The aim here is to find, among 12 films that contain germanium, one with an ionisation energy of 6.46 eV to within 0.20 eV. Each candidate gets its own PBE calculation in GPAW, one after the other.

For each candidate, the mean nearest-neighbour distance is known from calculations done before. The values are:

| candidate | crystal structure | film | mean nearest-neighbour distance (Å) |
|---|---|---|---|
| GeSnTeSe(11-20) | R3m | 6.3 Å | 2.662 |
| NaGeN(11-20) | P6_3mc | 7.8 Å | 2.086 |
| Ge2N2O(010) | Cmc2_1 | 5.8 Å | 1.788 |
| ZrGeO4(100) | I-4m2 | 3.9 Å | 1.884 |
| SiGeN2O(100) | P2_1 | 4.8 Å | 1.674 |
| NaAlGe(100) | P4/nmm | 4.2 Å | 2.668 |
| Ge5Te4S(010) | Cm | 6.2 Å | 2.613 |
| Ge5S2O8(001) | – | 9 Å, S at the surface | 1.817 |
| GeSnO4(100) | I-4m2 | 5.9 Å | 1.905 |
| Ge5Te3SeS(010) | Cm | 8.2 Å | 2.630 |
| HfGeTe4(110) | Cmc2_1 | 3.8 Å | 2.695 |
| SiGe2Pb(11-20) | R3m | 4.2 Å | 2.498 |

Among films that contain germanium, a larger mean nearest-neighbour distance has mostly gone with a lower ionisation energy in earlier results, so that is our guide here. Our first calculation, for SiGeN2O(100), gives 6.88 eV. The value is too high, so we went for Ge2N2O(010), which has a larger mean nearest-neighbour distance of 1.788 Å. It gives 6.41 eV. This is the one we were looking for, found after two runs.